At which biaxial strain in the (100) plane does the in-plane stress of TiTaGe2 (Pmm2) reach -3.114 GPa, within 0.400 GPa? Calculations with PBEsol in GPAW are used to answer this question. Within this study, a crystal can be computed at -2, -1, +1 and +2 % only.

A first calculation at +2 % yields 5.210 GPa. It is well established that more stretching needs more tensile stress. As the current result was too high, the setting -1 % was the sensible next choice, and it returned -1.941 GPa. Direction correct, distance too short: the next run goes on to -2 % and gives -3.242 GPa. This meets the target within the tolerance, and three runs were needed in all.

Taken together, the runs described above are set out in the table that follows, in chronological order.

| strain (%) | in-plane stress (GPa) |
|---|---|
| 2 | 5.210 |
| -1 | -1.941 |
| -2 | -3.242 |